We want to know at which biaxial strain in the (001) plane the minimum direct gap of Li2Al3AgO6 (C2/m) comes to 2.969 eV, allowing 0.010 eV either way. PBE calculations in ABINIT 10.8.3 will tell us. The available runs cover -2.4, -1.6, -0.8 and 0 %, and no other settings.

The first run, at 0 %, gives 2.778 eV. With -0.8 %, the next run gives 2.882 eV. This is the only direction left, because the first run used the last setting at one end of the range and its value was too low. From a straight line through the last two points, the target should lie near -1.47 %. The closest setting we can use is -1.6 %, and there the result is 2.972 eV. The result is within the tolerance, and the search is finished after three runs.